The aim of this search is to find the pressure at which the mean nearest-neighbour distance of Ba3ZrTi2O9 (Pmm2) reaches 2.1099 Å, within 0.0010 Å. The question is answered with PET-MAD-S 1.6 calculations in UPET. For this question, the available settings are 0, 4, 8 and 16 GPa. Runs at any setting in between cannot be made.

The search begins at 0 GPa, where the result is 2.1187 Å. So far the value is too high. Since pressure usually brings the atoms closer together, the next setting should lie on the side that corrects this, and 8 GPa was chosen. It gave 2.1032 Å. The last two runs define a straight line that crosses the target at about 4.5 GPa. Of the available settings, 4 GPa is closest, and it yields 2.1105 Å. This is close enough to the target to end the search, which took three runs in total.